Which of these 12 crystals of space group R-3m that contain oxygen has a density of 3.876 g/cm³, within 0.100 g/cm³? The density is calculated with MACE-MPA-0 in MACE 0.3.16, one candidate at a time.

The mean atomic mass of each candidate is already known and listed below.

```
candidate	mean atomic mass (u)
Li2FeIrO4	40.74
Cd3BiO8	56.18
Sc4Cu3AgO8	37.90
MgPdO2	40.68
YCuO2	46.11
HfTi3O8	37.51
Mg3Cu2O5	28.00
KLi6BiO6	27.55
SiGeO4	27.45
CsPd2O3	65.62
NaTiO2	25.71
MgPd4O8	44.46
```

As a guide, earlier results show that crystals of space group R-3m that contain oxygen with a higher mean atomic mass mostly have a higher density. First up is Li2FeIrO4, with a result of 6.773 g/cm³. To bring the value down, a crystal with a lower mean atomic mass is needed. NaTiO2, with a mean atomic mass of 25.71 u, gives 3.901 g/cm³. That matches 3.876 g/cm³ within the tolerance, so this crystal is the one sought, found after two runs.